The thickness of a film with (100) faces that brings the mean nearest-neighbour distance of VWN2 (Imm2) to 2.025 Å ± 0.001 Å is sought, using PBE in Quantum ESPRESSO. Only the following settings are available for runs: 4.2, 5.7, 7.1 and 8.5 Å.

Starting at 7.1 Å gives 2.053 Å. The result exceeds the target. A second run at 5.7 Å, to find the direction, gives 2.025 Å. With this result inside the tolerance, the search ends. It took two runs.